Task: among 8 crystals that contain zinc, find one with a minimum direct gap of 3.709 eV, within 0.100 eV. Each candidate is calculated separately with rSCAN in VASP. The crystal structures were relaxed beforehand with r2SCAN, a different method from the one used for these values.

Known in advance is the mean atomic mass of each candidate, as listed here:

| candidate | mean atomic mass (u) |
|---|---|
| ZnS (wurtzite) | 48.7 |
| Zn2GaCuTe4 (I-42m) | 96.8 |
| Sc4ZnCdO8 (F-43m) | 34.7 |
| ZnSi2SnO6 (C2/c) | 33.6 |
| Mg5Zn2Se7 (Immm) | 57.5 |
| ZnGa4CdO8 (F-43m) | 41.8 |
| ZnCdTe2 (Pmn2_1) | 108.2 |
| Cu2ZnSnS4 (I-42m) | 54.9 |

Among crystals that contain zinc, earlier results show that a higher mean atomic mass mostly goes with a smaller minimum direct gap. We use this to choose the next candidate.

Starting with ZnCdTe2, the result is 1.318 eV.

Since the result is too low, we pick a crystal with a lower mean atomic mass, namely Cu2ZnSnS4 (54.9 u), and get 0.345 eV.

For Cu2ZnSnS4, the value moved the wrong way. The mean atomic mass alone does not decide the outcome, so we keep going. Since the result is too low, we pick a crystal with a lower mean atomic mass, namely ZnSi2SnO6 (33.6 u), and get 3.663 eV.

This crystal matches the target of 3.709 eV within the tolerance, so it is the one we were looking for.